At which biaxial strain in the (110) plane does the band gap of CdGeP2 (I-42d) come to 1.210 eV, within 0.010 eV? This question is addressed by r2SCAN calculations performed with VASP 6.6.1. The settings considered here are limited to 0, +0.8, +1.6 and +2.4 %.

An initial run at +0.8 % yields 1.171 eV.
As the result lies below the target and the direction of change is not yet known, a second calculation is carried out at 0 %. It gives 1.238 eV.
The target of 1.210 eV is bracketed by the neighbouring settings 0 % and +0.8 %, but both results lie outside the tolerance. The best available setting is 0 %, which gives 1.238 eV, and a straight-line interpolation puts the target at approximately +0.33 %.